# Finding the uniaxial strain along z that gives Si (diamond) the volume per atom we want

We want the uniaxial strain along z at which the volume per atom of Si (diamond) reaches 20.88 Å³, within 0.04 Å³, and we find it with PBE calculations in the unnamed code. The settings we can actually compute are -3, -2.5, -2, -1.5, -1, -0.5, 0, +0.5, +1, +1.5, +2 and +3 %, and that is the full list.

The first run, at +1.5 %, gives 20.77 Å³.

Right now we are too low. Here the physics helps: stretching a crystal usually gives it more volume. That points us to +3 %, which gives 21.08 Å³.

Fitting a straight line to the last two results, we land at roughly +2.03 %. The closest setting is +2 %, and there we get 20.87 Å³.

This one lands close enough to 20.88 Å³, inside the tolerance, and the search ends.

Let's put every run in one table, in the order we made them.

| strain (%) | volume per atom (Å³) |
|---|---|
| 1.5 | 20.77 |
| 3 | 21.08 |
| 2 | 20.87 |